The search covers 11 crystals that contain hafnium. Target: an effective hole mass of 0.62 mₑ, within 0.05 mₑ. Each candidate is calculated in turn, with PBE in SIESTA 5.4.2. Each candidate has a band gap from earlier calculations. These are listed below.

```
candidate,band gap (eV)
Hf5GeN8 (R-3m),0.542
Hf2SiGeO8 (Pmmm),1.472
HfSnPb2O6 (I4/m),2.358
BaCaHfTiO6 (F-43m),2.418
Hf2SiSnO8 (Pc),2.667
Ca2Hf3PbO9 (P4/mmm),2.809
BaHfTiSnO6 (F-43m),2.319
MgHf2ZnO6 (R3),4.138
HfO2 (rutile),3.804
HfSe2O6 (P2_1/c),4.047
HfAl2PbO6 (R32),2.383
```

Among crystals that contain hafnium, a larger band gap mostly goes with a larger effective hole mass. Earlier results show this. The choice of candidate follows it.

BaCaHfTiO6 is calculated first. It gives 1.21 mₑ. That is too high. The next candidate has a smaller band gap: Hf2SiGeO8, at 1.472 eV. It gives 1.81 mₑ. The result for Hf2SiGeO8 moved away from the target. This goes against the rule of thumb. The band gap alone does not decide the outcome. To bring the value down, I chose Hf5GeN8, with a smaller band gap of 0.542 eV, and it gave 0.62 mₑ. This crystal meets the target of 0.62 mₑ. The search stops.